Reaching a target density in YTaO4 (P2/c) by adjusting the strain along [010] under uniaxial stress

Using PET-OMat-S in UPET 0.3.1, we look for the strain along [010] under uniaxial stress that brings the density of YTaO4 (P2/c) to 7.23 g/cm³, with a tolerance of 0.01 g/cm³. The available settings are limited to -2, -1, 0, +1 and +2 %.

The first run, at 0 %, gives 7.33 g/cm³.

Our current value is too high, and stretching a crystal usually lowers its density. The search therefore moves to +2 %, which gives 7.23 g/cm³. The result is close enough to the target, so we are done after two runs.